### Candidates for a target effective electron mass among crystals of space group Amm2

Among 13 crystals of space group Amm2, a crystal with an effective electron mass of 0.699 mₑ ± 0.040 mₑ is sought. Candidates are calculated one by one with r2SCAN in VASP 6.6.1. The crystal structures were relaxed beforehand with PBEsol.

The candidates and their band gap, taken from earlier calculations:

```
candidate     band gap (eV)
ScTaPb2O6               3.2
Ca2TiSnO6               3.2
ZnCdGe4O10              1.5
ScNbPb2O6               3.0
Ba2BiSbCl2O4            3.5
KSn2BiO6                2.0
GeSnPb2S6               1.7
CrMoO6                  1.7
Mg7PbTe2Se6             2.1
SrHf2PbS6               1.3
In2BrCl                 0.9
SrCa3Zn2N4              1.0
BaCaTi2O6               2.5
```

Trend for crystals of space group Amm2 from earlier results: larger band gap, mostly larger effective electron mass. The search follows this trend. Starting with ZnCdGe4O10 gives 0.234 mₑ. This is too low, so a crystal with a larger band gap is next: BaCaTi2O6, with a band gap of 2.5 eV. It gives 0.722 mₑ. This crystal satisfies the tolerance for the target value 0.699 mₑ, which ends the search after two runs.